The aim is to find the thickness of a film with (11-20) faces at which the electron affinity of Zn2TeSe (P3m1) comes to 3.82 eV, within 0.02 eV, using LDA calculations in GPAW. The crystal structures had been relaxed with PBEsol before these calculations. Calculations can be carried out only at the following settings: 4.1, 6.2, 8.3 and 10.3 Å.

The search starts at 4.1 Å, which gives 3.07 eV.

Because the opening run used the extreme setting and fell short of the target, the remaining options all lie on one side of it. Next in line is 8.3 Å, with a result of 3.82 eV.

With 3.82 eV, the run at 8.3 Å meets the target. In total, two runs were made.